This section asks what strain along [001] under uniaxial stress brings the mean nearest-neighbour distance of Zr3HfCN3 (Amm2) to 2.2364 Å. A tolerance of 0.0030 Å applies, and the calculations use r2SCAN in the unnamed plane-wave code. Runs can be carried out at -3.6, -2.4, -1.2 and 0 %, and at no other setting.

A first run at 0 % gives 2.2799 Å.

So far the value is too high. The relevant fact is that stretching a crystal usually moves its atoms apart. Accordingly, −2.4 % is tried next. Its result is 2.2362 Å. The target of 2.2364 Å is thus met within the tolerance. The search ends after two runs.